The question was which of these 11 crystals of space group P4/mmm has a shear modulus of 68.09 GPa, give or take 3.00 GPa. I ran the candidates one by one with MACE-MPA-0 in MACE. The table lists the volume per atom of every candidate. These values come from earlier calculations.

| candidate | volume per atom (Å³) |
|---|---|
| SrHfZn2 | 22.837 |
| Al2Fe6C | 10.988 |
| Ba2CeSnO6 | 16.236 |
| Fe2PdRh | 13.814 |
| Ti2MnFe | 13.017 |
| TiNiSi4 | 14.874 |
| ScAlN2 | 10.238 |
| ZrSnPb2O6 | 14.429 |
| Al2RhRu | 13.550 |
| Sr2GePbO6 | 13.770 |
| Fe2NiPd | 12.744 |

Earlier results help here. For crystals of space group P4/mmm, those with a larger volume per atom mostly show a lower shear modulus. So the volume per atom guides the search.

First up was Sr2GePbO6. The result was 71.42 GPa.

Too high. Next was Fe2PdRh, with a larger volume per atom of 13.814 Å³. The result was 66.10 GPa.

This one fits, so I stopped here.